# Tuning the Drude plasma energy of Ag (P6_3/mmc) by biaxial strain in the (0001) plane

For Ag (P6_3/mmc), the question is which biaxial strain in the (0001) plane gives a Drude plasma energy of 9.370 eV within 0.010 eV. Each run is an r2SCAN calculation in the unnamed code. The answer is limited to the computed settings, which are -4.5, -3, -1.5 and 0 %.

The search begins at 0 % with a result of 9.192 eV.

Because the first run, at the end of the range, gave too low a value, all remaining candidates lie on one side. The next is -3 %, with a result of 9.376 eV.

This is within the tolerance of the target, and the search ends after two runs.